We sought the strain along [010] under uniaxial stress at which the density of SiGe6Pb (Amm2) reaches 5.420 g/cm³, within 0.005 g/cm³, using PBE calculations in VASP 6.6.1. Runs can be carried out only at -1.6, -0.8, 0, +0.8 and +1.6 %, with no intermediate settings.

The search starts at 0 % with a result of 5.446 g/cm³. It is known that stretching a crystal usually lowers its density. As the value reached so far is too high, the search moves to the side this points to, where +1.6 % gives 5.399 g/cm³. The linear estimate based on the last two runs is about +0.89 %, and the closest setting that can be used, +0.8 %, gives 5.422 g/cm³. Since this is within the tolerance, the search is complete after three runs.